**The band gap of crystals of space group Fm-3m: a screening study**

The search covers 8 crystals of space group Fm-3m, with a target band gap of 3.602 eV and a tolerance of 0.070 eV. The band gap of one candidate at a time is calculated with PBEsol+U in SIESTA.

Previously calculated values of mean nearest-neighbour distance are as follows.

```
candidate  mean nearest-neighbour distance (Å)
Ba2ZrTiO6                                 2.18
Sr2YFeO6                                  2.08
SrCaTi2O6                                 2.11
Sr2LuFeO6                                 2.07
Ba2TiSnO6                                 2.18
Cs2KCrF6                                  2.24
Ba2HfTiO6                                 2.18
KLaTi2O6                                  2.12
```

As a guide, earlier data on crystals of space group Fm-3m show that the band gap is mostly larger for those whose mean nearest-neighbour distance is larger. The search starts with Ba2ZrTiO6, which gives 2.475 eV. The value lies below the target, so Cs2KCrF6, whose mean nearest-neighbour distance is larger at 2.24 Å, is calculated next. It gives 3.636 eV. The search ends here, since this crystal meets the target within the tolerance.